An entropy at 298 K of 40.4 J/(K·mol of atoms), within 0.8 J/(K·mol of atoms), was sought among 11 crystals of three elements by calculating one candidate at a time with PET-OMAD-S in UPET 0.3.1. For each candidate, the volume per atom is known from previous calculations and is shown in the table below.

\begin{tabular}{lr}
\hline
candidate & volume per atom (Å³) \\
\hline
Sr2CuO3 (Immm) & 14.18 \\
Li2SiO3 (Cmc2\_1) & 9.81 \\
Ca3CdF8 (Pm-3m) & 13.22 \\
Mg2SeS (P4/mmm) & 18.82 \\
ScInAu2 (Heusler) & 18.65 \\
ZnIn2Se4 (I-4) & 26.45 \\
Al4AsP3 (P-43m) & 21.04 \\
LuCo3B2 (P6/mmm) & 10.23 \\
Hf2CN (P4/mmm) & 11.79 \\
ScZr3Ru4 (Im-3m) & 16.55 \\
Li4SeS (P4/mmm) & 16.25 \\
\hline
\end{tabular}

For crystals of three elements, earlier results indicate that the entropy at 298 K is mostly higher where the volume per atom is larger. This was taken into account when the candidates were chosen.

The search was begun with Sr2CuO3, for which 24.9 J/(K·mol of atoms) was obtained.

This result is too low, so a candidate with a larger volume per atom was taken next: Al4AsP3, with a volume per atom of 21.04 Å³. It gave 23.2 J/(K·mol of atoms).

The result for Al4AsP3 moved away from the target, contrary to the rule of thumb, so the volume per atom does not alone determine the outcome. The search was continued. As the value fell short of the target, ZnIn2Se4, whose volume per atom is larger at 26.45 Å³, was calculated next and gave 40.2 J/(K·mol of atoms).

Since the result corresponds to the target of 40.4 J/(K·mol of atoms), this crystal was taken as the one sought.